Among 12 films with (010) faces, we look for one whose minimum direct gap equals 2.62 eV, within 0.10 eV, calculating one candidate after another with PBEsol in the unnamed plane-wave code. The table below collects the mean nearest-neighbour distance of the candidates from earlier calculations.

```
candidate         crystal structure    film  mean nearest-neighbour distance (Å)
AlGaO3(010)                      Cc  11.2 Å                               1.7344
ZnCdHg4Se6(010)                  Cm  12.8 Å                               2.5396
SnO2(010)                      Pbca  14.5 Å                               2.0231
Sc2GeTe3Se(010)                Imm2  14.5 Å                               2.7123
SbPO4(010)                   P2_1/m   7.3 Å                               1.6465
RuPSe(010)                   P2_1/c   5.9 Å                               2.2988
GaIn4Sb3As2(010)                 Cm   4.4 Å                               2.6076
Ta2O5(010)                     Cmmm  13.0 Å                               1.9269
Mg4ZnO5(010)                   Immm   6.3 Å                               2.0973
GaIn3As4(010)                    Cm   4.2 Å                               2.5020
MgZnCdO3(010)                    Cm   6.6 Å                               1.9399
Ag2SiTe3(010)                Cmc2_1   7.6 Å                               2.5559
```

Among films with (010) faces, a larger mean nearest-neighbour distance mostly goes with a smaller minimum direct gap, according to earlier results. The search uses this to choose among the candidates.

For the first candidate, SbPO4(010), the calculation yields a minimum direct gap of 4.24 eV. The result lies above the target. We move to a larger mean nearest-neighbour distance and take Mg4ZnO5(010) (2.0973 Å), which yields 2.68 eV. The search therefore ends with this crystal as the one sought.